Using HSE06@PBE in GPAW, I vary the pressure until the minimum direct gap of NaLiTa2Ge2O10 (C2) is 5.31 eV to within 0.01 eV. The structures are not relaxed at this level. I took them from a PBEsol relaxation done beforehand. My runs have to be done at one of 0, 2, 4 and 8 GPa.

At 4 GPa the result is 5.41 eV. Above target. One run is not enough to choose a direction, so next is 8 GPa, giving 5.49 eV.

The linear estimate from the last two runs is about −1.0 GPa. I used 0 GPa, the closest setting, and got 5.31 eV. This is within tolerance, so the search ends after three runs.

All runs from this entry, in the order I carried them out, are in the table below.

```
pressure (GPa),minimum direct gap (eV)
4,5.41
8,5.49
0,5.31
```